This search looks for the biaxial strain in the (0001) plane that brings the in-plane stress of In6PN5 (P3m1) to 3.2 GPa. A deviation of up to 0.3 GPa is accepted. All runs use PBEsol in VASP. The set of possible settings was limited to -1.6, -0.8, +0.8 and +1.6 %.

Run one is at -0.8 %, with a result of -1.7 GPa. The value obtained so far is too low. Since more stretching needs more tensile stress, the search moves to +0.8 %. This run gives 1.7 GPa.

Fitting a straight line to the last two runs points to about +1.51 %. We take +1.6 % as the nearest option. The result is 3.2 GPa. This value meets the target of 3.2 GPa within the tolerance. The search is complete.

For reference, every run from this screening is given below. The rows follow the order of execution.

| strain (%) | in-plane stress (GPa) |
|---|---|
| -0.8 | -1.7 |
| 0.8 | 1.7 |
| 1.6 | 3.2 |